This search looks for the biaxial strain in the (001) plane at which Si2GeC (P-4m2) has a volume per atom of 15.27 Å³, within 0.04 Å³. Each run uses r2SCAN in VASP. Runs are available only at -2, -1, 0, +1 and +2 %.

The first run, at 0 %, gives 15.07 Å³. The last result was too low. The next setting was chosen on the side indicated by a known effect. That effect is that stretching a crystal usually gives it more volume. With +1 %, the value is 15.28 Å³.

This value lies close enough to the target of 15.27 Å³. The search is complete. Interpolation between the runs puts an exact 15.27 Å³ at about +0.95 %.